Adjusting the strain along [11-20] under uniaxial stress to set the mean nearest-neighbour distance of HfTi2Nb2N5 (R3m)

Calculations at the r2SCAN level in VASP were used to locate the strain along [11-20] under uniaxial stress at which HfTi2Nb2N5 (R3m) attains a mean nearest-neighbour distance of 2.1705 Å, to within 0.0010 Å. Runs can be carried out only at -3, -2, -1 and 0 %, with no intermediate settings.

A first calculation at 0 % gives a value of 2.1736 Å. It is known that stretching a crystal usually moves its atoms apart. As the value reached so far is too high, the search moves to the side this points to, where −1 % gives 2.1672 Å. Although the target of 2.1705 Å falls between the results for −1 % and 0 %, which are neighbours among the available settings, neither lies within the tolerance. We therefore report 0 % as the closest setting, with 2.1736 Å. A straight line through the two results crosses the target at about −0.5 %.